**Finding a crystal of chosen band gap among crystals of space group Pm**

One candidate at a time, the band gap of 15 crystals of space group Pm is calculated with BLYP in Quantum ESPRESSO 7.5 until one comes to 0.58 eV within 0.10 eV. All structures were relaxed with r2SCAN before these calculations. The candidates are listed below with their mean atomic mass, which is already known.

| candidate | mean atomic mass (u) |
|---|---|
| PdPt2IrSi4 | 100.14 |
| La2Y2N3F3 | 55.46 |
| CoPdPt2Si4 | 83.48 |
| La2In2N3F3 | 60.65 |
| PdPt2RuSi4 | 88.75 |
| ZrWO5 | 50.72 |
| K2GeSnCl6 | 48.22 |
| Al2Ga2SbP3 | 51.01 |
| SiGe5N8 | 35.95 |
| K2GeSnI6 | 103.09 |
| NiPdPt2Si4 | 83.45 |
| Mg2ZnCdTeSO2 | 52.26 |
| Mg2ZnCdS2O2 | 40.31 |
| Al2Ga2SbAs3 | 67.49 |
| CoNi2PtSi4 | 60.47 |

Earlier results for crystals of space group Pm show that those with a higher mean atomic mass mostly have a smaller band gap, which guides the choice. A first calculation, for NiPdPt2Si4, gives 0.00 eV. Too low, so the search moves to a lower mean atomic mass and takes Al2Ga2SbAs3, with 67.49 u. The result is 0.57 eV. That matches the target of 0.58 eV within the tolerance, so this is the crystal looked for, found after two runs.